## The share of Pd replaced by Co that gives Pd (fcc) a chosen net spin moment per atom

Runs with PBEsol in VASP determine the share of Pd replaced by Co at which Pd (fcc) has a net spin moment per atom of 1.6 μB, within 0.1 μB. Runs are possible at 25, 50, 75 and 100 % only.

A first run at 75 % returns 1.4 μB. The value is too low, and a single run gives no direction, so the next run uses 25 %. It yields 0.8 μB. A straight line through the two latest results meets the target near 92 %. The closest available setting is 100 %, which gives 1.6 μB. This lies within the tolerance, so the search stops here.